The target is a minimum direct gap of 1.700 eV for GaIn3Se3S (single layer), with a tolerance of 0.010 eV, and the setting to be varied is the biaxial strain in its plane. The calculations are done with PBEsol in SIESTA 5.4.2. All structures entering these calculations had previously been relaxed with r2SCAN. The calculations are possible at the settings -1.5, -0.75, 0, +0.75 and +1.5 % and at no others.

At 0 %, the first run gives a value of 1.573 eV. The result so far is too low, but with only one point the direction of change is not yet known. A second run at -0.75 % gives 1.704 eV.

The value now agrees with the target of 1.700 eV within the tolerance, and the search is complete after two runs. If the results are interpolated, the setting for exactly 1.700 eV comes out at roughly -0.727 %.